The question to be answered is which of 9 crystals that contain germanium has a band gap of 1.89 eV, within 0.07 eV. The band gap is calculated for one candidate at a time with r2SCAN+SOC in VASP 6.6.1.

Earlier calculations provide the mean nearest-neighbour distance for every candidate, as given in the following table.

```
candidate     structure  mean nearest-neighbour distance (Å)
GePb        zinc blende                                2.756
SiGeSn2           P-4m2                                2.624
GeSiC2            P-4m2                                1.917
TiPtGe     half-Heusler                                2.575
Ge3As4            P-43m                                2.474
SiGe        zinc blende                                2.405
TiGeO3             P4mm                                1.907
GeSn        zinc blende                                2.654
SiGe           wurtzite                                2.400
```

For crystals that contain germanium, earlier results indicate that the band gap is mostly smaller where the mean nearest-neighbour distance is larger. This trend is used in choosing the next candidate.

The first candidate is TiPtGe, and its band gap is found to be 0.96 eV. A value below the target calls for a crystal with a smaller mean nearest-neighbour distance. The choice falls on SiGe (wurtzite) (2.400 Å), which yields 0.61 eV. The outcome for SiGe (wurtzite) moves away from the target, so the mean nearest-neighbour distance is seen to be an imperfect guide. The search is continued with the remaining candidates. Since the result falls short of the target, the next candidate should have a smaller mean nearest-neighbour distance. TiGeO3 is chosen (1.907 Å), and 1.91 eV is obtained. This meets the target: TiGeO3 gives 1.91 eV.